The aim was a volume per atom of 29.5 Å³ for GaSb (zinc blende), within 0.1 Å³, by adjusting the biaxial strain in the (001) plane. All runs were HSE06 calculations in VASP. I should mention that I'm limited to -2, -1, 0, +1 and +2 %, and runs at any other setting aren't possible.

I started at +1 %, which gave 29.2 Å³. Because stretching a crystal usually gives it more volume, a value that is too low tells you which side of the range to search. I therefore went to +2 % and got 29.5 Å³. That falls within the tolerance, so no further runs were needed.